MoP (rock salt) and the pressure needed for a target shortest interatomic distance

This search asks which pressure gives MoP (rock salt) a shortest interatomic distance of 2.450 Å, to within 0.002 Å. Each step is a PBEsol calculation in the unnamed plane-wave code. Each candidate setting must come from this list: -2, -1, 0, 1.8, 4.2, 9, 18, 30, 45 and 60 GPa.

At -2 GPa, the calculation returns 2.459 Å. So far the result is too high, and physics points the way: pressure usually brings the atoms closer together. The search therefore tries 0 GPa and obtains 2.450 Å. The value falls inside the tolerance around the target, which ends the search after two runs.